For SiPbP2 (R3m), the aim is to find the pressure at which the maximum zone-centre phonon frequency without LO shift comes to 536 cm⁻¹ within 1 cm⁻¹. Calculations with PET-OMAD-S+D3(BJ), carried out in UPET 0.3.1, settle the matter. The search is confined to the settings 0, 1, 2 and 4 GPa, since these are the only ones at which a run can be made.

A first calculation at 0 GPa yields 521 cm⁻¹. The search began at an end of the available settings, where the result proved too low. With every remaining option on the opposite side, the natural next step was 2 GPa, and it produced 530 cm⁻¹. Drawing a straight line through the last two points, one expects the target near 3.3 GPa. The run at 4 GPa, the nearest setting to this, yields 536 cm⁻¹. The result falls within the tolerance of the target, and the search is complete after three runs.